At what biaxial strain in the (0001) plane does Al2InP3 (P3m1) have a volume per atom of 22.5 Å³, within 0.1 Å³? Calculations with PBE in SIESTA answer this. The data cover the settings -3.6, -2.4, -1.2 and 0 % and no others.

At 0 %, the starting point, the result is 22.9 Å³. Given that stretching a crystal usually gives it more volume, and that the present result is too high, the search continues with -2.4 %. The value there is 22.1 Å³. On a straight line through the previous two results the target falls at about -1.2 %. Running at -1.2 %, the nearest setting, gives 22.5 Å³. That result meets the target of 22.5 Å³ within the tolerance, so no further runs are needed.